## Target maximum zone-centre phonon frequency without LO shift for ZnGeN2 (P3m1): scan of strain along [11-20] under uniaxial stress

Which strain along [11-20] under uniaxial stress gives ZnGeN2 (P3m1) a maximum zone-centre phonon frequency without LO shift of 747 cm⁻¹ within 1 cm⁻¹? Runs with PET-OMAD-S in UPET 0.3.1 answer this. Of all settings, only 0, +0.8, +1.6 and +2.4 % can be used for runs.

Run 1 at 0 %: 760 cm⁻¹. +0.8 % is tried next, as the first run, made at the outermost setting, came out too high and left settings on one side only. Result: 758 cm⁻¹. Still short of the target after a step the right way. At +2.4 %, further on, the result is 748 cm⁻¹. That matches 747 cm⁻¹ within tolerance, and the search stops here, after three runs.